This search goes through 13 crystals of four elements, calculating the mean nearest-neighbour distance of each in turn with rev-vdW-DF2 in VASP 6.6.1, until one reaches 2.154 Å within 0.030 Å.

For guidance, the known mean atomic mass of each candidate appears in the following table.

| candidate | mean atomic mass (u) |
|---|---|
| PtSnSe3S (C2/m) | 97.1 |
| Pd4SnTe5Se5 (P3m1) | 105.1 |
| Ti4Te4SeS3 (P3m1) | 73.1 |
| Mg2ZnCdO4 (P4mm) | 36.3 |
| NbW3SeS7 (Cm) | 79.0 |
| SrSnBr2O2 (P4mm) | 66.4 |
| In2B2AsN3 (P-6m2) | 46.0 |
| SiGe3P4Br4 (C2) | 57.5 |
| GaIn2SeS3 (P3m1) | 67.8 |
| Sc2BiClO4 (P4/mmm) | 49.8 |
| In2BiSbTe6 (Pm) | 132.6 |
| Ge3SnSe2S2 (Imm2) | 69.8 |
| VSi2SnC2 (P3m1) | 41.6 |

The choice is guided by earlier results for crystals of four elements: where the mean atomic mass is higher, the mean nearest-neighbour distance is mostly larger too.

With VSi2SnC2 as the starting point, the result is 2.052 Å. With the value too low, Sc2BiClO4 is tried next for its higher mean atomic mass of 49.8 u. Result: 2.167 Å. The search ends here, after two runs: this crystal meets the target, 2.154 Å.